For AlGa2InSb4 (P-4m2), which biaxial strain in the (100) plane gives a density of 5.131 g/cm³? Within 0.005 g/cm³ is close enough. Calculations with PBE in GPAW will tell. Calculations can be run at -1.5, -1, -0.5 and 0 %, and at no other setting.

At 0 %, the starting point, the value is 5.066 g/cm³. The current value is too low. It is known that stretching a crystal usually lowers its density. This points towards −1 %, which gives 5.134 g/cm³. That lies within the tolerance. The search is complete after two runs.